For In3Cu2Sn (Amm2), the pressure giving a lattice parameter c of 16.8502 Å, to within 0.0300 Å, was sought through a series of calculations with PBEsol in VASP 6.6.1. At no setting other than 0, 1.5, 3 and 4.5 GPa was a run possible.

The search began at 0 GPa, where the calculation gave 17.0617 Å. The value so far was too high. Since pressure usually shortens the lattice parameters, the next run used 3 GPa, which gave 16.7054 Å. From the last two runs, a linear estimate placed the target at roughly 1.8 GPa. The nearest setting available was 1.5 GPa, which gave 16.8701 Å. This lay within the tolerance, and no further settings were tried.